**Setting the mean nearest-neighbour distance of ZrTiPtS6 (single layer) by varying the biaxial strain in its plane**

At which biaxial strain in its plane does the mean nearest-neighbour distance of ZrTiPtS6 (single layer) reach 2.450 Å, within 0.001 Å? Runs with PBE in VASP 6.6.1 answer this. Runs are restricted to 0, +0.75, +1.5 and +3 %, and the search is confined to these settings.

At 0 %, the first calculation gives 2.445 Å. It is known that stretching a crystal usually moves its atoms apart. Because the current value is too low, the next run used +1.5 % and obtained 2.450 Å. Since the result is within the tolerance, the search ends.